Finding the biaxial strain in the (001) plane that sets the density of SiGe7 (Pmm2)

We look for the biaxial strain in the (001) plane at which SiGe7 (Pmm2) has a density of 4.58 g/cm³, within 0.01 g/cm³. The runs use GFN1-xTB in tblite 0.8.0. The search is limited to -0.5, 0, +0.5 and +1 %. Runs at other settings are not possible.

First run: -0.5 %, giving 4.67 g/cm³.

So far the result is too high. We know that stretching a crystal usually lowers its density. This points to 0 %, which gives 4.64 g/cm³.

A straight line through the last two runs reaches the target near +1.00 %. The closest available setting is +1 %, which gives 4.58 g/cm³.

The value is close enough. The search ends after three runs.